We require the biaxial strain in the (11-20) plane that brings the density of TaB2 (P6/mmm) to 12.84 g/cm³ (tolerance 0.03 g/cm³). Runs were made with UPET at the PET-MAD-S 1.6 level. Calculations can only be run at the following settings: -3, -2, -1 and 0 %.

The initial run was made at -2 % and gave 12.66 g/cm³.

Because stretching a crystal usually lowers its density, a value that is too low points towards -3 %. That setting is run next and yields 12.84 g/cm³.

This meets the target of 12.84 g/cm³ within tolerance. The search is complete after two runs.